Finding a crystal with a set band gap among crystals of space group C2/m

Which of 10 crystals of space group C2/m has a band gap of 1.00 eV, within 0.07 eV? The band gap is calculated with rev-vdW-DF2 in CP2K 2026.2, one candidate at a time. Geometries: taken from a prior relaxation with r2SCAN.

Known mean atomic mass for all candidates:

```
candidate	mean atomic mass (u)
AlGaS3	38.58
YInN2	57.94
AlGaSe3	66.72
W2MoSi6	70.24
Al2WMo	83.44
WMo2	125.25
KCO2	20.78
YGaN2	46.66
HfTa3C4	96.17
Ba2CuAg3O4	72.58
```

Within crystals of space group C2/m, earlier results suggest that a higher mean atomic mass mostly means a smaller band gap. Candidates picked with that in mind.

Run 1: HfTa3C4, with a band gap of 0.00 eV. Since the last result is too low, tried AlGaSe3 (a lower mean atomic mass, 66.72 u) and got 0.22 eV. The value is too low, so the next pick has a lower mean atomic mass. YGaN2, with 46.66 u, gives 1.57 eV. Linear estimate from the last two results: target near a mean atomic mass of 55.13 u. Closest remaining candidate is YInN2 (57.94 u). Result: 1.18 eV. No crystal found. From what has been calculated, and from the rule the search followed, a suitable crystal ought to have a mean atomic mass somewhere between 57.94 u and 66.72 u. None of the candidates not yet tried sits in that interval. The nearest value obtained was that of YInN2, 1.18 eV.